The question here is at which share of N replaced by As the maximum zone-centre vibration frequency of ZrN (rock salt) comes within 10.00 cm⁻¹ of 507.09 cm⁻¹. I answered it with PBEsol calculations in the unnamed code. The answer has to come from runs at 0, 25, 50, 75 and 100 %, as I cannot run at any other setting.

At 75 %, the first run gives 295.12 cm⁻¹. The value is too low. With a single run the direction is not yet clear, so I tried 50 % next, which gives 361.80 cm⁻¹. The change went the right way but fell short. Going further, to 25 %, gives 441.83 cm⁻¹. Taking the last two runs and joining them by a straight line gives about 5 % for the target. Running 0 %, the closest available, gives 501.45 cm⁻¹. This is within the tolerance, so I ended the search here.